Finding the share of Au replaced by Ag that gives Au8Sn (I4/mmm) the bulk modulus we want

Our goal here is a bulk modulus of 152.0 GPa for Au8Sn (I4/mmm), within 2.0 GPa. We vary the share of Au replaced by Ag and calculate each setting with PBEsol in the unnamed plane-wave code. The runs are limited to 0, 25, 50, 87.5 and 100 %, and nothing in between.

We start at 100 % and get 110.7 GPa.

Starting at an end of the range, we get a value that is too low. That leaves one direction to search in. 50 % comes next and gives 130.7 GPa.

The value moves toward the target without reaching it. We step further to 0 % and get 152.8 GPa.

With 152.8 GPa at 0 %, we meet the target of 152.0 GPa and stop.

We can interpolate between the runs to find where exactly 152.0 GPa falls: at about 1.8 %.